### Finding the pressure that gives FeNi4Ru3 (R-3m) a set lattice parameter a

The task: find the pressure that gives FeNi4Ru3 (R-3m) a lattice parameter a of 5.1667 Å, within 0.0030 Å. We calculate with CHGNet 0.3.0 in the chgnet package. We restrict the search to the settings we can compute, which are 0, 2.5, 5 and 7.5 GPa.

We begin with 0 GPa. This gives 5.1909 Å. Our current result is too high. Because pressure usually shortens the lattice parameters, we choose 5 GPa next. That run gives 5.1453 Å. The last two runs give a linear estimate of about 2.7 GPa. We choose 2.5 GPa, the closest setting, and find 5.1673 Å. We are within the tolerance now, and the search stops after three runs.

Here are all the runs in order.

| pressure (GPa) | a (Å) |
|---|---|
| 0 | 5.1909 |
| 5 | 5.1453 |
| 2.5 | 5.1673 |